Our task is to find, among 12 elemental crystals, a crystal whose Fermi velocity is 13.857 ×10⁵ m/s, within 0.400 ×10⁵ m/s. We use PBE+D3(BJ) in VASP 6.6.1 and calculate one candidate after another.

Before we start, it helps to look at the mean nearest-neighbour distance of each candidate. These values come from earlier calculations:

```
candidate      mean nearest-neighbour distance (Å)
Rb (fcc)                                      4.95
Sn (I4/mmm)                                   3.27
Tl (fcc)                                      3.46
Cs (fcc)                                      5.39
Ag (bcc)                                      2.80
Bi (hcp)                                      3.43
Sn (I4_1/amd)                                 3.03
Ba (fcc)                                      4.41
As (Pm-3m)                                    2.69
In (I4/mmm)                                   3.30
Sn (hcp)                                      3.31
Se (Pm-3m)                                    2.79
```

We can use a trend seen in earlier results for elemental crystals. Those with a larger mean nearest-neighbour distance mostly have a lower Fermi velocity, which tells us where to look. We begin with Bi, and the result is 11.533 ×10⁵ m/s. That is too low, so next we try a crystal with a smaller mean nearest-neighbour distance: Sn (I4_1/amd), whose mean nearest-neighbour distance is 3.03 Å. It gives 12.785 ×10⁵ m/s. A linear estimate based on the last two results points to a mean nearest-neighbour distance of about 2.69 Å. We pick As, whose mean nearest-neighbour distance of 2.69 Å is nearest among the remaining crystals, and get 15.979 ×10⁵ m/s. Following a straight line through the two latest results, we want a mean nearest-neighbour distance near 2.92 Å. Ag, with 2.80 Å, is the closest one left. It gives 13.781 ×10⁵ m/s. This crystal meets the target of 13.857 ×10⁵ m/s, so no more candidates need to be checked. In total the search took four runs.